Which of 16 films that contain indium has a surface energy of 1.619 J/m², within 0.030 J/m²? Candidates are run in turn with PBEsol in VASP 6.6.1.

The mean nearest-neighbour distance of each candidate is known from earlier calculations and is listed below.

```
candidate        crystal structure    film  mean nearest-neighbour distance (Å)
Al5InAs3P3(010)                 Cm   6.0 Å                                2.391
AlGa2InP4(010)                  Cm   5.9 Å                                2.353
InNi3Bi(11-20)               P-6m2   8.5 Å                                2.511
InP(110)                 rock salt   9.7 Å                                2.659
InSb(110)              zinc blende   6.9 Å                                2.824
In2Se3(110)                   Imm2   3.9 Å                                2.514
InAlN2(010)                 Pmc2_1  17.3 Å                                1.946
Ga4InSb4P(010)                  Cm   6.4 Å                                2.550
AlInCdO4(11-20)                R3m   8.3 Å                                1.969
Sc2GaInN4(110)              P4/mmm   4.5 Å                                2.124
Ga2In3Sb5(100)                  C2   5.0 Å                                2.760
GaIn2P3(100)                  Imm2   4.0 Å                                2.364
InN(001)                 rock salt  18.6 Å                                2.315
In2O3(0001)                   R-3c  12.1 Å                                2.091
AlGa2In2P5(010)                 Cm   4.0 Å                                2.334
GaInP2(11-20)                 P3m1   8.0 Å                                2.377
```

Earlier results for films that contain indium show that those with a larger mean nearest-neighbour distance mostly have a lower surface energy. This guides the choice of candidates.

Starting with Sc2GaInN4(110), the calculated surface energy is 1.013 J/m². This is too low, so a crystal with a smaller mean nearest-neighbour distance is next: InAlN2(010), with 1.946 Å. It gives 1.624 J/m². InAlN2(010) meets the target with 1.624 J/m², after two runs.